# The formation energy of crystals of space group C2 that contain antimony: selecting a candidate with a desired value

The search covers 11 crystals of space group C2 that contain antimony, of which one with a formation energy of −0.064 eV/atom, to within 0.010 eV/atom, is required. Each candidate is calculated individually with PBE in GPAW.

The table below gives the mean atomic mass of every candidate, which is known in advance.

| candidate | mean atomic mass (u) |
|---|---|
| AlGa3Bi2Sb2 | 112.20 |
| AlIn4Sb2As3 | 95.45 |
| Al3GaBi2Sb2 | 101.52 |
| Al3Ga2InSb6 | 88.81 |
| Al2GaInSb2As2 | 78.98 |
| Al2In6Sb5As3 | 98.53 |
| Ga5Sb2As3 | 81.69 |
| Al5Sb2AsP2 | 51.53 |
| Al5Sb2P3 | 47.14 |
| Sb2AsPO10 | 36.39 |
| Al5Sb2As3 | 60.32 |

Among crystals of space group C2 that contain antimony, a higher mean atomic mass has in earlier results mostly gone together with a higher formation energy. The search draws on this tendency.

1. Ga5Sb2As3 is calculated first and gives −0.264 eV/atom.
2. This result is too low, so a crystal with a higher mean atomic mass is taken next: AlIn4Sb2As3, with a mean atomic mass of 95.45 u. It gives −0.221 eV/atom.
3. Being too low, this value points to a crystal with a higher mean atomic mass. Al3GaBi2Sb2, with 101.52 u, is calculated next and gives −0.066 eV/atom.

This crystal thus satisfies the criterion, and the search ends here.